## Locating the share of Si replaced by Ge that yields a desired Young's modulus for Si (diamond)

Using GPAW 26.7.0 with PBEsol, we search for the share of Si replaced by Ge that brings the Young's modulus of Si (diamond) to 115.76 GPa within 2.00 GPa. Calculations are available only at 0, 37.5, 62.5, 75 and 100 %.

The search begins at 0 %, with a result of 150.76 GPa. The first run used a setting at one end of the available range and gave a value above the target, so only settings on one side remain. The next run, at 37.5 %, gives 140.21 GPa. The change was in the right direction but too small. Moving further, to 62.5 %, yields 132.13 GPa. The step was too small, though correctly directed. The next run, at 100 %, gives 115.33 GPa. This lies within the tolerance, and the search ends after four runs. Between the runs, the exact value of 115.76 GPa corresponds to about 99.0 %.